Here we search for the biaxial strain in the (0001) plane that gives Ga4Se3S (P3m1) a band gap of 1.43 eV, with a tolerance of 0.04 eV, by running HSEsol calculations in VASP. Before these calculations, the crystal structures had been relaxed with a different method, PBE+D3(BJ). Runs are available at -2, -1, 0, +1 and +2 % and at no other settings.

The first run, at 0 %, gives 1.68 eV. We are above the target, so we need a second point to see the trend. At −1 % we get 1.86 eV. From a linear estimate through the last two runs we get about +1.4 %, so we run at the nearest available setting, +1 %. It gives 1.43 eV. That result is close enough to 1.43 eV, and we can stop.

For reference, here are all the runs from this section, in the order they were carried out.

```
strain (%)  band gap (eV)
0                    1.68
−1                   1.86
1                    1.43
```